The question here is what thickness of a film with (11-20) faces brings the mean nearest-neighbour distance of CdTe (wurtzite) to 2.7897 Å, within 0.0007 Å. Runs with r2SCAN in GPAW are used to find it. The settings covered by the runs are 6.9, 9.2, 11.5 and 13.8 Å. No other settings can be checked with this data.

The first setting tried is 6.9 Å, and the result is 2.7780 Å.
The search started at one end of the available settings. That first value is too low, so the remaining candidates all lie on one side, and 9.2 Å comes next. Its result is 2.7782 Å.
The last step went the right way but not far enough, so the next run is at 11.5 Å, further on. It gives 2.7898 Å.
The result is within the tolerance, so the search stops here.